The question here is which share of Zr replaced by Hf sets the volume per atom of ZrPI (P3m1) to 26.064 Å³, within 0.010 Å³, and we answer it with PBE+D3(BJ) calculations in VASP. The available settings are 0, 25, 50, 75 and 100 %, and no others.

Our first run uses 0 % and returns 26.317 Å³. A first result above the target at the outermost setting leaves only one direction open. The search therefore turns to 25 % and finds 26.260 Å³. We move further in the same direction, to 75 %, since the last step falls short. This yields 26.131 Å³. The last step goes the right way but not far enough, so we continue to 100 % and obtain 26.063 Å³. This is close enough to the target of 26.064 Å³, which ends the search after four runs.

For reference, the table below collects every run from the preceding paragraphs in chronological order.

```
share replaced (%)  volume per atom (Å³)
0                                 26.317
25                                26.260
75                                26.131
100                               26.063
```